# Finding the pressure that gives I (I4/mmm) the wanted volume per atom

Calculations with VASP at the r2SCAN+D3(BJ) level are employed to determine the pressure at which the volume per atom of I (I4/mmm) equals 31.65 Å³ within 0.30 Å³. Because runs can be performed only at 0, 2, 4 and 6 GPa, the discussion that follows is confined to these settings.

The opening run is made at 0 GPa and returns 38.47 Å³. The result so far was too high, and since pressure lowers the volume per atom, the next run used 2 GPa, which gave 35.03 Å³.

The last two results, joined by a straight line, point to a setting of about 4.0 GPa. The nearest one, 4 GPa, gives 33.02 Å³. On a linear estimate the target lies at about 5.4 GPa, and at 6 GPa, the nearest setting available, one obtains 31.56 Å³. As this result falls within the tolerance around the target of 31.65 Å³, the search stopped at this point.